**Which of the films that contain sulfur comes closest to the wanted ionisation energy**

The question here is which of 10 films that contain sulfur has an ionisation energy of 3.01 eV, within 0.07 eV, where the ionisation energy is calculated with PBEsol in VASP one candidate at a time. Earlier calculations already give the mean nearest-neighbour distance of each candidate, as listed in the table below.

```
candidate,crystal structure,film,mean nearest-neighbour distance (Å)
KHgS(001),C2/m,14.2 Å,2.82
Be3HgSe2S2(11-20),R3m,9.1 Å,2.17
ZnS(110),zinc blende,13.3 Å,2.29
SrCa4S5(11-20),R-3m,6.1 Å,2.78
MnSbS2Br(010),C2/m,3.8 Å,2.44
Zn2SeS(010),Pmc2_1,20.2 Å,2.34
Zn3Hg2SeS4(010),Imm2,7.9 Å,2.34
Mg2ZnS3(11-20),P-3m1,5.4 Å,2.47
YTlS2(11-20),R-3m,4.0 Å,2.67
Na3PSeS3(001),–,"14 Å, Se at the surface",2.37
```

Earlier results for films that contain sulfur show that those with a larger mean nearest-neighbour distance mostly have a lower ionisation energy, and this guides which candidate to try next.

1. The first candidate is SrCa4S5(11-20), and its ionisation energy comes out as 3.98 eV.
2. The target lies below this value. The next crystal should have a larger mean nearest-neighbour distance, and KHgS(001), at 2.82 Å, is chosen. Its result is 3.05 eV.

Since the result agrees with the target value, 3.01 eV, within the tolerance, this is the crystal we wanted.